**A crystal with a set formation energy, chosen from crystals that contain bromine**

Which of 11 crystals that contain bromine has a formation energy of -1.76 eV/atom, within 0.09 eV/atom? The formation energy is calculated with PBE+D4 in VASP, one candidate at a time.

For every candidate, the mean atomic mass is known in advance. The values are as follows.

| candidate | mean atomic mass (u) |
|---|---|
| Ag6Br3N (Fm-3m) | 90.1 |
| CaCdBr4 (P2/m) | 78.7 |
| Ag3Br2Cl (P-3m1) | 86.5 |
| Cu2SbBr (P3m1) | 82.2 |
| Cd2BrCl3 (P3m1) | 68.5 |
| Li6Br3N (Fm-3m) | 29.5 |
| Zn2BrCl3 (P3m1) | 52.8 |
| Cu6Br3N (Fm-3m) | 63.5 |
| Ca2BrCl3 (P3m1) | 44.4 |
| Mg2BrCl3 (P3m1) | 39.1 |
| NaBr (rock salt) | 51.4 |

The search is guided by earlier results for crystals that contain bromine, in which those with a higher mean atomic mass mostly also have a higher formation energy.

The first result is that of Ag6Br3N: 0.19 eV/atom.

The result is too high. Turning to a lower mean atomic mass, the next candidate is NaBr (51.4 u), which gives -1.75 eV/atom.

This matches the target of -1.76 eV/atom, so the search stops with this crystal.